Among 10 crystals that contain phosphorus, a crystal with a formation energy of -2.06 eV/atom, to within 0.03 eV/atom, was sought. Candidates were calculated one after another with PBEsol, using VASP. The table below gives the volume per atom of every candidate, as known from previous calculations.

| candidate | structure | volume per atom (Å³) |
|---|---|---|
| Mo2AsP | Pmm2 | 15.0 |
| Al3InAs2P2 | P3m1 | 22.8 |
| ZnPbAsP | P3m1 | 24.7 |
| Ga4In2AsP5 | Cm | 22.2 |
| OsP2 | Pnnm | 14.6 |
| TaBi2PO8 | P2/c | 14.3 |
| Ga7P5N2 | R3m | 17.5 |
| Cu3SbP | P-6m2 | 18.4 |
| Al2Ga4P3N3 | Pm | 15.2 |
| Al2Ga4As5P | P1 | 22.3 |

The choice of candidates was guided by earlier results for crystals that contain phosphorus, in which the formation energy was mostly higher where the volume per atom was larger. The search began with Al2Ga4P3N3, which gave a formation energy of -0.47 eV/atom. To lower the result, a candidate with a smaller volume per atom was selected, namely OsP2 (14.6 Å³). It gave -0.59 eV/atom. The value lay above the target, so the search moved to a smaller volume per atom. For TaBi2PO8, with 14.3 Å³, the calculation gave -2.08 eV/atom. This crystal satisfied the requirement of -2.06 eV/atom, and the search closed after three runs.